At what pressure does the lattice parameter a of Ba2TaBiO6 (R-3) reach 6.0411 Å, to within 0.0060 Å? This is answered with a series of PBEsol calculations in VASP 6.6.1. Only the settings 0, 3, 6, 9 and 12 GPa are available for runs in this workflow.

A first calculation at 0 GPa returns 6.0749 Å. At this point the result is too high. It is known that pressure usually shortens the lattice parameters, so the search moves to 3 GPa, obtaining 6.0392 Å. The result is close enough to 6.0411 Å, and the search stops here after two runs. Between the runs made, the value of 6.0411 Å itself would be reached at approximately 2.84 GPa.